The search concerns In4N3Cl3 (Cm) and asks which biaxial strain in the (001) plane brings its volume per atom to 20.46 Å³, within 0.01 Å³. The answer is obtained from PBEsol calculations in VASP. Calculations are available only at -1, -0.5, 0, +0.5 and +1 %.

The search begins at 0 %, where the result is 20.59 Å³. The value obtained so far is too high. Since stretching a crystal usually gives it more volume, the next setting is -1 %, which gives 20.46 Å³. The result meets the target of 20.46 Å³ within the tolerance, so the search stops after two runs.